# The minimum direct gap of crystals with the zinc-blende structure and the search for a match

We want a crystal with a minimum direct gap of 12.2 eV, to within 0.2 eV, from a list of 11 crystals with the zinc-blende structure. The calculations, with G0W0@PBE in VASP 6.6.1, go one candidate at a time. The crystal structures used here had been relaxed beforehand with a different method, r2SCAN.

The mean atomic mass of every candidate is already known and is listed in the table below.

| candidate | mean atomic mass (u) |
|---|---|
| LiF | 12.97 |
| AlSb | 74.37 |
| CdSe | 95.69 |
| GaP | 50.35 |
| HfC | 95.25 |
| ZrC | 51.62 |
| GeC | 42.32 |
| CdS | 72.23 |
| CuCl | 49.50 |
| AlAs | 50.95 |
| CuI | 95.22 |

For crystals with the zinc-blende structure, earlier results suggest a useful rule: where the mean atomic mass is higher, the minimum direct gap is mostly smaller. This helps decide which candidate to try.

We start with HfC. Its minimum direct gap is 0.6 eV. The last result lies below the target, which calls for a lower mean atomic mass. The candidate LiF, at 12.97 u, yields 12.2 eV. The value now falls within the accepted range around the target, so this is the crystal the search was after.